## Search over biaxial strain in the (0001) plane for a target volume per atom of TaW2N3 (P-62c)

At which biaxial strain in the (0001) plane does the volume per atom of TaW2N3 (P-62c) reach 10.673 Å³, within 0.030 Å³? This is determined by calculations with PBE in GPAW 26.7.0. Only the settings -1.2, 0, +1.2 and +2.4 % are available for calculation.

The first run is made at +2.4 %. Result: 10.876 Å³. The value so far is too high. Since stretching a crystal usually gives it more volume, the next setting was taken on the side this indicates: +1.2 %, which gave 10.693 Å³. This is within the tolerance, and the search ends.